Using PBE in VASP 6.6.1, we look for the biaxial strain in the (001) plane that brings the volume per atom of GaInAsP (Pmm2) to 25.213 Å³, with a tolerance of 0.030 Å³. The available settings are limited to -1, -0.5, 0, +0.5 and +1 %.

We start at 0 % and get 25.010 Å³. Our current value is too low, and stretching a crystal usually gives it more volume. The search therefore moves to +1 %, which gives 25.272 Å³. The target lies between the results at 0 % and +1 %, so we try +0.5 %, which lies between them. It gives 25.142 Å³. No setting reaches the target. The settings +0.5 % and +1 % are neighbours, and the target of 25.213 Å³ lies between their results, but neither result is within the tolerance. The closer one is +1 %, with 25.272 Å³. A straight line between the two results would reach the target at about +0.77 %.